**The electron affinity of films that contain selenium: locating a target value**

Which of the 17 films that contain selenium has an electron affinity of 4.285 eV? A result within 0.070 eV is accepted, and the electron affinity is obtained for each candidate separately from r2SCAN+rVV10 calculations in VASP. The calculations were performed on structures previously relaxed with r2SCAN. The following values of the band gap are available from earlier calculations.

```
candidate           crystal structure                    film  band gap (eV)
CdSe(110)                 zinc blende                   8.6 Å          1.742
Ca3SeS2(11-20)                  P-6m2                   4.0 Å          3.204
ThSeO(100)                     P4/nmm                  10.0 Å          1.821
Sn4PbSe5(100)                  I4/mmm                   8.5 Å          0.963
HgSe(10-10)                    P3_121                   9.8 Å          1.490
GeSb2Te2Se2(10-11)               R-3m                  10.6 Å          0.204
Hg2TeSe(11-20)                    R3m                   9.1 Å          0.869
Bi2SeO2(101)                   I4/mmm                  11.1 Å          1.766
PbSe(110)                   rock salt                  11.0 Å          0.265
CdPbSeS(11-20)                   P3m1                   8.1 Å          1.729
Cd2TeSe(100)                   Pmn2_1                   4.5 Å          2.303
Mg2TeSe(11-20)                      –  8 Å, Te at the surface          3.235
Cd5TeSe2S2(100)                 I-4m2                   8.6 Å          1.496
MgSe(11-20)                         –  8 Å, Se at the surface          3.474
GeSnTeSe(11-20)                   R3m                   8.4 Å          0.931
GeSnSeS(11-20)                    R3m                   8.0 Å          1.057
Mg2SeS(110)                    P4/mmm                   8.0 Å          2.930
```

Earlier results for films that contain selenium show that those with a larger band gap mostly have a smaller electron affinity. This is used to guide the choice of the next candidate. A first calculation is made for GeSb2Te2Se2(10-11), giving 4.425 eV. Since the result exceeds the target, the next candidate should have a larger band gap. PbSe(110) is chosen (0.265 eV), and 4.323 eV is obtained. Since the target of 4.285 eV is met within the tolerance, this crystal is taken as the answer.